At which biaxial strain in the (0001) plane does the strain normal to the plane of InAlN2 (P3m1) come to 1.06 %, within 0.10 %? We answer this with calculations using PBE in VASP 6.6.1. The settings available for the runs were -2, -1, +1 and +2 %, and no others.

At +1 %, the first calculation gives -0.54 %. The value so far is too low. Since a crystal that is stretched in a plane usually gets thinner across it, the next setting should lie on the side that corrects this, so we try -2 %, which gives 1.07 %. With this result inside the tolerance, we can stop the search. Between the runs, an interpolation gives about -1.98 % for exactly 1.06 %.